Searching crystals of space group I-4 for a wanted minimum optical phonon frequency

Using UPET with PET-OMat-S, I went through 9 crystals of space group I-4 one at a time to find one with a minimum optical phonon frequency of 155 cm⁻¹, within 5 cm⁻¹.

Earlier calculations give the bulk modulus of every candidate, listed below.

```
candidate,bulk modulus (GPa)
Si9Ge,84.5
Si9Pb,77.0
CdCuGe2P4,71.5
Si9Sn,79.8
NaAl2AgTe4,32.6
LiZnPO4,62.5
CdCuAgSiSe4,54.2
AlGaIn2Sb4,40.5
AlInCu2Te4,45.8
```

For crystals of space group I-4, previous results show the minimum optical phonon frequency is mostly higher where the bulk modulus is higher. We use this to pick the next candidate.

The first run is for AlGaIn2Sb4: 44 cm⁻¹. The result is below the target, so the next candidate should have a higher bulk modulus. Si9Sn has 79.8 GPa and comes out at 125 cm⁻¹. Too low. Going to a higher bulk modulus, I picked Si9Ge (84.5 GPa), which gives 153 cm⁻¹. This result fits, so this crystal is the answer and the search ends.